The Poisson's ratio of SiC (zinc blende) depends on the biaxial strain in the (110) plane. We look for the biaxial strain in the (110) plane that gives 0.1947, within 0.0010. For this we run PBEsol calculations in Quantum ESPRESSO 7.5. Settings in between cannot be run. The allowed settings are -2.25, -1.5, -0.75 and 0 %.

The first setting tried is 0 %. It yields 0.1689. The first run sits at one end of the available settings. Its value is too low. Settings on one side remain to be tried. Next comes -0.75 %, with a result of 0.1779.

By a straight line through the last two points, the target lies at about -2.15 %. We run at -2.25 %, the nearest setting. This gives 0.1953. The tolerance is met. The search took three runs in total.